The search covers 10 crystals of space group P4mm, looking for a formation energy of -3.302 eV/atom within 0.100 eV/atom. I calculated the formation energy for one candidate at a time, with PBEsol in CP2K. Earlier calculations give the mean nearest-neighbour distance for every candidate, listed here:

```
candidate    mean nearest-neighbour distance (Å)
TiTaMo2                                     2.72
BaZrAg2Sb4                                  3.00
ZrNbPb2O6                                   2.11
TiTaNbCo9                                   2.51
CsKIBr                                      3.42
Sr2HfTiO6                                   2.10
ZrHfPb2O6                                   2.16
TaWSi3Ge                                    2.64
CoNi3Si2Ge2                                 2.35
SrTiO3                                      2.09
```

For crystals of space group P4mm, earlier results suggest a trend: the mean nearest-neighbour distance and the formation energy tend to rise together, so those with a larger mean nearest-neighbour distance mostly have a higher formation energy. This guides which one to pick. I started with CoNi3Si2Ge2, which gives -0.315 eV/atom. The result is above the target. I therefore moved to a crystal with a smaller mean nearest-neighbour distance, namely SrTiO3 (2.09 Å), which gives -3.279 eV/atom. This is close enough to the target of -3.302 eV/atom, so the search ends here, after two runs.